**Finding the pressure at which La2YAl3O9 (Cmmm) reaches a given density**

At what pressure does the density of La2YAl3O9 (Cmmm) reach 6.256 g/cm³, to within 0.020 g/cm³? We answer this with calculations using PET-OMat-S in UPET. In this exercise the calculations can be carried out only at the settings 0, 3, 6 and 12 GPa, so the answer must be chosen from among these values.

A first calculation at 0 GPa yields 6.072 g/cm³. So far the value is too low. Since pressure raises the density, the next setting should lie on the side that corrects this, and we therefore try 3 GPa, which gives 6.163 g/cm³. If the last two results are joined by a straight line, the target falls at about 6.1 GPa. We calculate at 6 GPa, the available setting nearest to it, and get 6.250 g/cm³. Since this is close enough to the target of 6.256 g/cm³, no further runs are needed.